This section determines, by r2SCAN calculations in the unnamed code, the pressure for which the minimum direct gap of KSn2Cl5 (I4/mcm) is 3.252 eV, within 0.009 eV. The setting can take only the values 0, 1, 2 and 4 GPa, and no others are available for calculation.

The first run, at 0 GPa, gives 3.359 eV.

At the limit of the range the value obtained was higher than required. The search therefore moves inward to 2 GPa, for which the calculation gives 3.255 eV. This meets the target: at 2 GPa the value is 3.255 eV, after two runs.